**What biaxial strain in the (100) plane brings the net spin moment per atom of MnFe4B2P (I4/mcm) to a target value**

The question is at which biaxial strain in the (100) plane the net spin moment per atom of MnFe4B2P (I4/mcm) reaches 0.81 μB, within 0.01 μB. I answered it with calculations using PBEsol in VASP. Runs were only possible at -4.5, -3, -1.5 and 0 %, so the answer is limited to those points.

Starting at 0 %, the result is 0.99 μB. With the first run at the end of the range already too high, the search could only move one way. Running −3 % gave 0.88 μB. Based on a straight line through the previous two runs, about −4.9 % should do it. Running at −4.5 %, the nearest option, gives 0.81 μB. With that, the target is met within tolerance and no further runs are needed.